Tuning the minimum optical phonon frequency of CaLiAlAg (F-43m) by pressure

This section determines, by calculation with PET-OMAD-S in UPET 0.3.1, the pressure that gives CaLiAlAg (F-43m) a minimum optical phonon frequency of 158.9 cm⁻¹ to within 3.0 cm⁻¹. At settings other than 0, 2.5, 5, 7.5 and 10 GPa, no runs could be done.

A first run is made at 5 GPa. It gives 137.1 cm⁻¹. Being too low, the result calls for a change of setting whose direction is not yet known. The run at 10 GPa gives 159.3 cm⁻¹. This lies within the tolerance, and the search ends after two runs. Interpolation between the runs places a value of exactly 158.9 cm⁻¹ at about 9.91 GPa.